We search 10 crystals that contain hafnium for a volume per atom of 10.94 Å³ within 0.50 Å³, computing one candidate at a time with PBEsol in GPAW 26.7.0.

The table below lists the mean atomic mass of every candidate, which is already known.

```
candidate	structure	mean atomic mass (u)
KYHf2S6	Amm2	67.73
ZrHfCd2O6	R3	59.05
Hf2GeN4	P2_1/m	69.38
NaHfGa8	C2/m	75.93
HfGeSnC	R3m	95.46
MgHf2Nb	Pmm2	118.55
HfTi2CN2	P3m1	52.37
ZrHfGe2O6	R3m	51.10
HfTi2Pb3O9	Cmmm	69.32
HfGeSn2P4	Cm	76.55
```

The choice follows a trend from earlier results for crystals that contain hafnium. Where the mean atomic mass is higher, the volume per atom is mostly larger as well. For HfGeSnC, the first candidate, you obtain 20.48 Å³. Too high, so you choose ZrHfCd2O6, whose mean atomic mass is lower at 59.05 u. The calculation gives 12.73 Å³. Since the value exceeds the target, HfTi2CN2 comes next, with a lower mean atomic mass of 52.37 u. It gives 10.31 Å³. None of the untried candidates has a mean atomic mass between 52.37 u and 59.05 u, the range that the results and the search rule point to. The search therefore ends without a match after three runs. The closest value comes from HfTi2CN2: 10.31 Å³.